Target: an in-plane stress of -5.74 GPa for Al3GaO6 (Cm), with a tolerance of 0.60 GPa. The setting to vary is the biaxial strain in the (100) plane, and the calculations use PBE in VASP. The settings available for the runs are -2, -1, +1 and +2 %, and no others.

The search opens with a run at +2 %, which gives 5.32 GPa. Because more stretching needs more tensile stress and the current value is too high, the next setting to try is -1 %. This yields -2.94 GPa. A straight line through the last two runs reaches the target at about -2.0 %. The nearest available setting is -2 %, which gives -6.02 GPa. This meets the target of -5.74 GPa within the tolerance. The search is complete.